This search varies the biaxial strain in the (100) plane for TiTa2W3 (P2/m). The target is a density of 15.80 g/cm³, give or take 0.03 g/cm³. The calculations use PET-MAD-S 1.6 in UPET. The settings available for runs are -1.2, 0, +1.2 and +2.4 %, and no others.

First run: at 0 %, the value is 16.01 g/cm³.

The value so far is too high. We know that stretching a crystal usually lowers its density. This points to +1.2 % as the next setting. It gives 15.81 g/cm³.

The result lies within the tolerance. No further runs are needed.